**The search for a specified transverse speed of sound among crystals that contain bismuth**

The task is to find, among 8 crystals that contain bismuth, a crystal whose transverse speed of sound is 1.688 km/s, with a tolerance of 0.060 km/s. Each candidate is calculated in turn using r2SCAN in the unnamed code. Previous calculations provide the volume per atom of each candidate, and the table below gathers them together.

```
candidate	structure	volume per atom (Å³)
La4Pt4Bi3Sb	P-43m	27.54
ScFeBi2O6	R3	13.17
AlInBi2	Amm2	28.38
NaBiO3	R3c	13.16
NaBiSe2	R-3m	26.91
DyPtBi	half-Heusler	25.24
AlBiO3	cubic perovskite	10.61
Mg2Bi3SbO12	Cmm2	12.33
```

For crystals that contain bismuth, previous results indicate that the transverse speed of sound is mostly lower where the volume per atom is larger. The search makes use of this when choosing the next crystal.

Starting with AlBiO3, we obtain a transverse speed of sound of 3.825 km/s. That is too high, so the next candidate is a crystal with a larger volume per atom: AlInBi2, whose volume per atom is 28.38 Å³. It gives 1.671 km/s. This is the crystal that was sought, so the search stops after two runs.